The question addressed was at what biaxial strain in the (001) plane the density of Ni3PtSiGe3 (Pm) would be 9.174 g/cm³, with a tolerance of 0.010 g/cm³. It was answered by a series of PET-OMat-S calculations in UPET 0.3.1. No settings other than -1.6, -0.8, 0, +0.8 and +1.6 % could be used for the runs.

The search began at 0 %, where the result was 9.068 g/cm³.

The current value was too low, and because stretching a crystal usually lowers its density, the search turned to the side this implied. At −0.8 % the result was 9.121 g/cm³.

The last two results, joined by a straight line, pointed to roughly −1.60 %. Since −1.6 % was the nearest available setting, the run was made there, giving 9.172 g/cm³.

The value was within the tolerance, so the search concluded after three runs.

Every run mentioned above appears in the following table, arranged in the order of execution.

| strain (%) | density (g/cm³) |
|---|---|
| 0 | 9.068 |
| −0.8 | 9.121 |
| −1.6 | 9.172 |